Search over pressure for a chosen Fermi velocity of MnTe (NiAs type)

Target for MnTe (NiAs type): a Fermi velocity of 3.140 ×10⁵ m/s, within 0.009 ×10⁵ m/s. I vary the pressure and calculate each setting with PBEsol in GPAW 26.7.0. My calculations are restricted to 0, 0.5, 1 and 2 GPa, so the answer has to come from those runs.

Starting point: 0 GPa, giving 3.306 ×10⁵ m/s. The first run already sat at an end of the available settings and gave a value that is too high. Only one direction is left to try. I took 0.5 GPa, which gives 3.256 ×10⁵ m/s. Taking the last two points as a straight line puts the target at roughly 1.66 GPa, so I go to 2 GPa, the nearest setting. It gives 3.134 ×10⁵ m/s. This is close enough to 3.140 ×10⁵ m/s, and the search ends.